# Finding the pressure that gives HfWSiC (R3m) the wanted lattice parameter c

Goal: find the pressure at which the lattice parameter c of HfWSiC (R3m) is 19.03 Å, give or take 0.02 Å. The calculations are done with PBEsol in VASP. Runs can only be done at the following settings: 0, 5, 10 and 20 GPa.

We start at 20 GPa and get 18.59 Å. Given that pressure usually shortens the lattice parameters, and with the last value too low, the search moves on to 5 GPa. That run gives 18.89 Å. Drawing a straight line through the last two results puts the target near -2.0 GPa. We run the closest setting, 0 GPa, and get 19.03 Å. This falls inside the tolerance, so the search is finished.